# Search over strain along [0001] under uniaxial stress for a given minimum direct gap of Ba2TaBiO6 (R-3)

This section determines, by PBEsol calculations in VASP, the strain along [0001] under uniaxial stress that brings the minimum direct gap of Ba2TaBiO6 (R-3) to 2.52 eV with a tolerance of 0.01 eV. Calculations can be run only at the following settings: -1, 0, +1 and +2 %.

The first run, at +2 %, gives 2.54 eV. Next is 0 %, which gives 2.48 eV. It was chosen because the first run, at an extreme of the range, gave a value above the target, so only one side of the range was left to search. A straight line through the last two runs reaches the target at about +1.3 %. The nearest available setting is +1 %, which gives 2.51 eV. The target is reached to within tolerance, and the search ends.